In this example we had 11 crystals of four elements and wanted to find one with a shear modulus of 81 GPa, within 5 GPa. We calculated the shear modulus with PET-OMAD-S in UPET, one candidate at a time. The mean nearest-neighbour distance of each candidate was already known from earlier calculations. We listed these values in the table below.

| candidate | mean nearest-neighbour distance (Å) |
|---|---|
| HfTiRuN3 (P3m1) | 2.1392 |
| Ba2YNbO6 (Fm-3m) | 2.2111 |
| Si2Ge3SnC6 (Cm) | 1.9326 |
| Mg2BeCd2Te5 (R3m) | 2.6827 |
| Sr6TeCN2 (P4/mmm) | 2.6954 |
| Sc2Al3In3N8 (Cmm2) | 2.0004 |
| Sn2Pb6TeSe7 (Pm) | 3.0125 |
| MgCdSeS (Cm) | 2.5084 |
| Sc4Al2InN7 (Cm) | 2.1392 |
| Zn2CdSe2S (Cm) | 2.4000 |
| Ba2VInO6 (P4/mmm) | 2.1242 |

Our choice was guided by earlier results for crystals of four elements. In those, a larger mean nearest-neighbour distance had mostly come with a lower shear modulus.

The first candidate was Sc4Al2InN7, and its shear modulus came out as 135 GPa. This was too high, so next we chose a crystal with a larger mean nearest-neighbour distance: MgCdSeS, whose mean nearest-neighbour distance is 2.5084 Å. It gave 15 GPa. Using a linear estimate from the last two results, we expected the target at a mean nearest-neighbour distance of about 2.3053 Å. Among the remaining candidates, Ba2YNbO6 was nearest, at 2.2111 Å. It gave 77 GPa. Since this matched the target of 81 GPa closely enough, we had found the crystal we wanted.